**Screening crystals of space group P4/mmm by net spin moment per atom**

The target is a net spin moment per atom of 1.12 μB, within 0.04 μB, among 12 crystals of space group P4/mmm. Each candidate's net spin moment per atom is calculated in turn with r2SCAN+SOC in VASP 6.6.1. The geometries come from a prior relaxation with r2SCAN. For each candidate, the density of states near the Fermi level is known from previous calculations:

```
candidate,DOS within 0.2 eV of the Fermi level (states/eV per atom)
LaTiAl2O6,0.13
Sr2TaFeO6,0.14
TaRuPb2O6,0.21
SrCaRu2O6,0.23
CdCoO2,0.22
TaFePb2O6,0.11
MnIn2,0.51
Al4CoNi3,0.36
MgTiPt2,0.39
Mn5Al4Ga,0.52
MnAl2,0.45
MnGa2,0.40
```

Earlier results for crystals of space group P4/mmm show that those with a higher density of states near the Fermi level mostly have a larger net spin moment per atom. I used this to choose the candidates.

First candidate: LaTiAl2O6, giving 0.10 μB. Since the value is too low, the next choice is MnAl2, whose density of states near the Fermi level is higher at 0.45 states/eV per atom. The result is 0.61 μB. That is too low, so the next candidate has a higher density of states near the Fermi level: Mn5Al4Ga, at 0.52 states/eV per atom. It gives 1.61 μB. The last two results give a linear estimate of about 0.49 states/eV per atom for the density of states near the Fermi level. Among the remaining candidates, MnIn2 is nearest at 0.51 states/eV per atom. It gives 1.12 μB. So this crystal is the one that was wanted, and no further candidates need to be checked.